# Matching a target shear modulus among crystals of two elements

The aim is to find, among 8 crystals of two elements, one with a shear modulus of 145.6 GPa, to within 6.0 GPa. Candidates are calculated one after another with non-SCC DFTB, using DFTB+.

Here are the mean nearest-neighbour distances of all candidates, taken from earlier calculations.

```
candidate          mean nearest-neighbour distance (Å)
SiC (P6_3mc)                                     1.897
SiC (zinc blende)                                1.898
Si3N4 (I-43d)                                    1.741
SiO2 (P3_121)                                    1.593
SiO2 (P3_221)                                    1.593
SiO2 (rutile)                                    1.754
SiC (wurtzite)                                   1.898
Si3N4 (P6_3/m)                                   1.734
```

The choice is guided by a trend seen earlier for crystals of two elements. Those with a larger mean nearest-neighbour distance mostly show a higher shear modulus.

The first candidate is Si3N4 (P6_3/m), with a shear modulus of 106.3 GPa.

Too low, so a larger mean nearest-neighbour distance is wanted next. SiO2 (rutile), with 1.754 Å, gives 265.7 GPa.

From the last two results, a straight line meets the target at a mean nearest-neighbour distance of roughly 1.739 Å. Among those left, Si3N4 (I-43d) is nearest with 1.741 Å, and its result is 148.1 GPa.

That matches the target 145.6 GPa within the tolerance, and the search ends after three runs.